## Screening films with (100) faces by ionisation energy

The task is to find, among 13 films with (100) faces, one with an ionisation energy of 6.447 eV within 0.070 eV. Candidates are calculated one after another using r2SCAN in VASP.

Earlier calculations give the band gap of each candidate, as listed in the table below.

| candidate | crystal structure | film | band gap (eV) |
|---|---|---|---|
| AlGa2Sb3(100) | Imm2 | 6.5 Å | 0.269 |
| GaTlSe2(100) | I4/mcm | 11.9 Å | 1.044 |
| Hf2N2O(100) | C2/m | 4.4 Å | 1.897 |
| Si2Sn(100) | I-4m2 | 8.2 Å, H-capped | 1.001 |
| BaLi2GeS4(100) | I-42m | 6.7 Å | 3.143 |
| CaCu2O3(100) | Pmmn | 4.1 Å | 0.345 |
| Li2GeO3(100) | Cmc2_1 | 9.7 Å | 4.503 |
| Ga2InAs2P(100) | Imm2 | 4.1 Å | 1.988 |
| Sr2MgWO6(100) | I4/m | 5.5 Å | 3.064 |
| Rb2SiI5Br(100) | I4mm | 3.9 Å | 1.347 |
| SiO2(100) | P4_12_12 | 7.6 Å | 6.487 |
| SrAgSF(100) | P4/nmm | 4.0 Å | 1.584 |
| Ga2InSb3(100) | I-4m2 | 6.6 Å | 0.224 |

Earlier results for films with (100) faces show that those with a larger band gap mostly have a higher ionisation energy, and we use this to guide the choice.

For CaCu2O3(100), the first candidate, the calculated ionisation energy is 4.826 eV.

Too low. A larger band gap should help, so BaLi2GeS4(100) is next, with a band gap of 3.143 eV. It gives 6.391 eV.

As this falls within the tolerance, the search ends with this crystal, after two runs in total.